**Crystals that contain rhodium: search for a given mean nearest-neighbour distance**

Among 12 crystals that contain rhodium, we looked for a mean nearest-neighbour distance of 2.6696 Å to within 0.0100 Å, calculating one candidate at a time with CHGNet 0.3.0 in the chgnet package.

For each candidate, the mean atomic mass was known beforehand:

```
candidate  structure  mean atomic mass (u)
LaRh3B         Pm-3m                 91.69
CoRh          P4/mmm                 80.92
CuRh         WC type                 83.23
RhRu7           Amm2                101.30
PtRh            R-3m                149.00
MnRh2Ge      Heusler                 83.35
RhRu2      CdI2 type                101.68
Hf2VRh        P4/mmm                127.71
ErIn5Rh       P4/mmm                120.61
ZrRh       CsCl type                 97.07
Rh3Mo2         P-3m1                100.13
PtRh          P4/mmm                149.00
```

For crystals that contain rhodium, earlier results indicated that the mean nearest-neighbour distance is mostly larger where the mean atomic mass is higher. The choice was guided by this.

A first calculation for CuRh gave 2.6302 Å.

The result fell short of the target, so we went to LaRh3B, whose mean atomic mass of 91.69 u is higher. It gave 2.3227 Å.

For LaRh3B, the value moved away from the target, which showed that the mean atomic mass was not the only factor. We carried on with the search. Since the result was too low, we chose PtRh (R-3m), with a higher mean atomic mass (149.00 u). Its result was 2.7646 Å.

This was too high, so a crystal with a lower mean atomic mass came next: Hf2VRh, whose mean atomic mass is 127.71 u. It gave 2.8388 Å.

Hf2VRh did not follow the rule of thumb: its result lay further from the target. The mean atomic mass was not all that mattered, so we kept going. Since the result was too high, we chose RhRu2, with a lower mean atomic mass (101.68 u). Its result was 2.6629 Å.

It was within the tolerance, so this crystal was the one sought and the search stopped.